**Selecting from films with (11-20) faces that contain arsenic by ionisation energy**

Sought here is a crystal among 10 films with (11-20) faces that contain arsenic with an ionisation energy of 5.18 eV, within 0.01 eV. Values come from PBEsol in VASP, one candidate at a time. Known values of the mean nearest-neighbour distance, from earlier calculations, for each candidate:

| candidate | crystal structure | film | mean nearest-neighbour distance (Å) |
|---|---|---|---|
| In5Sb3AsP(11-20) | R3m | 4.5 Å | 2.643 |
| AlGaAsP(11-20) | P3m1 | 7.9 Å | 2.363 |
| AlInAs2(11-20) | P3m1 | 10.4 Å | 2.491 |
| AlGa2As3(11-20) | – | 8 Å, As at the surface | 2.438 |
| Al2InAs3(11-20) | P3m1 | 6.2 Å | 2.476 |
| In3AsP2(11-20) | P3m1 | 6.3 Å | 2.547 |
| Al3Ga2SbAs4(11-20) | R3m | 4.1 Å | 2.426 |
| GaInSbAs(11-20) | R3m | 4.3 Å | 2.525 |
| GaIn4As3P2(11-20) | R3m | 6.3 Å | 2.528 |
| GaTlAsP(11-20) | R3m | 4.1 Å | 2.398 |

Guiding the choice is a trend from earlier results for films with (11-20) faces that contain arsenic: those with a larger mean nearest-neighbour distance mostly have a lower ionisation energy.

1. First up: GaInSbAs(11-20), with an ionisation energy of 5.06 eV.
2. With the value too low, AlGa2As3(11-20) is tried next for its smaller mean nearest-neighbour distance of 2.438 Å. Result: 5.14 eV.
3. Linear estimate: a mean nearest-neighbour distance near 2.395 Å. The closest remaining candidate is GaTlAsP(11-20) at 2.398 Å, which yields 5.19 eV.

This is the crystal that was looked for. It meets 5.18 eV, and the search needed three runs.